# Determination of the pressure at which Ti2O3 (R-3m) attains a prescribed volume per atom

At which pressure does the volume per atom of Ti2O3 (R-3m) come to 17.354 Å³, within 0.300 Å³? Calculations with PBE, carried out in Quantum ESPRESSO 7.5, are used to answer this. Only the settings 0, 1.5, 3 and 6 GPa are available for the runs.

At 0 GPa, the first calculation yields 23.568 Å³. The result so far is too high, and since pressure lowers the volume per atom, the setting 1.5 GPa is the appropriate next step. It gives 21.915 Å³. A straight line through the last two runs reaches the target at about 5.6 GPa. The nearest available setting is 6 GPa, which gives 17.232 Å³. This lies within the tolerance of the target value, and no further runs are needed.